A crystal with a target maximum zone-centre phonon frequency without LO shift among crystals of space group Fddd that contain silicon

Among 8 crystals of space group Fddd that contain silicon, a crystal with a maximum zone-centre phonon frequency without LO shift of 379.9 cm⁻¹ is sought, with a tolerance of 3.0 cm⁻¹. Each candidate is calculated in turn, using PBEsol in the unnamed code. For each candidate, the volume per atom is available from earlier calculations. The table that follows gives these values.

```
candidate  volume per atom (Å³)
Si2Ge                     15.97
ZrSi2                     16.20
NbSi2                     14.43
WSi2                      13.33
TaSi2                     14.37
VSi2                      12.45
TiSi2                     13.79
HfSi2                     15.72
```

Among crystals of space group Fddd that contain silicon, a larger volume per atom mostly goes with a lower maximum zone-centre phonon frequency without LO shift, as earlier results show. The search uses this to choose the next candidate. The first candidate is VSi2. Its maximum zone-centre phonon frequency without LO shift comes out as 480.0 cm⁻¹. Since the result lies above the target, a crystal with a larger volume per atom is taken next: NbSi2, at 14.43 Å³, which gives 412.6 cm⁻¹. A straight line through the last two results puts the target at a volume per atom of about 15.39 Å³. Of the crystals left, HfSi2 comes nearest (15.72 Å³) and gives 381.3 cm⁻¹. The result meets the target of 379.9 cm⁻¹ within the tolerance. This crystal is the one sought, and the search ends after three runs.